## Finding the biaxial strain in the (0001) plane that gives MnFe2Ge (R-3m) its wanted volume per atom

For MnFe2Ge (R-3m), we search for the biaxial strain in the (0001) plane that yields a volume per atom of 11.2 Å³ within 0.1 Å³, running SevenNet-0 calculations in SevenNet. Runs are available at -3, -1.5, 0, +1.5 and +3 % and at no other settings.

We begin at 0 % and obtain 11.6 Å³. The search now has a value that is too high. Because stretching a crystal usually gives it more volume, it turns to -1.5 %, and this run produces 11.4 Å³. The linear estimate from the last two runs points to about -3.0 %. We run the nearest available setting, -3 %, and obtain 11.2 Å³. With this result inside the tolerance, the search concludes.